### Finding the biaxial strain in the (0001) plane at which Al2GaInO6 (R3) attains a chosen volume per atom

This section concerns the biaxial strain in the (0001) plane needed for the volume per atom of Al2GaInO6 (R3) to reach 10.280 Å³, within a tolerance of 0.030 Å³. I ran MACE-MPA-0 calculations in MACE 0.3.16 at successive settings. Calculations can be carried out only at the following settings: -1.2, 0, +1.2 and +2.4 %.

The first run, at 0 %, gave 10.049 Å³. It is known that stretching a crystal usually gives it more volume. As my value so far was too low, I moved to +2.4 %, where the calculation gave 10.377 Å³. A linear estimate from the last two runs places the target near +1.7 %. I therefore ran at +1.2 %, the closest setting available, and obtained 10.212 Å³. For the adjacent settings +1.2 % and +2.4 %, the results enclose 10.280 Å³ but remain outside the tolerance. I found the closest agreement for +1.2 %, with 10.212 Å³. Linear interpolation between +1.2 % and +2.4 % suggests that the target corresponds to about +1.7 %.